Cd5SeS4 (R3m) with the pressure varied to match a required density

For Cd5SeS4 (R3m), the question was which pressure would bring the density to 5.264 g/cm³, within 0.020 g/cm³. Runs with vdW-DF-C09 in SIESTA 5.4.2 were made to settle it. The available settings were 0, 2, 4 and 6 GPa, and no calculations were made between or beyond them.

Starting at 6 GPa, we found 5.393 g/cm³. Given a value that was too high, and given that pressure raises the density, the search moved to 2 GPa. The calculation returned 5.121 g/cm³. The linear estimate from the last two runs was about 4.1 GPa. The closest setting available was 4 GPa, and it gave 5.261 g/cm³. This was within the tolerance of the target, and the search ended after three runs.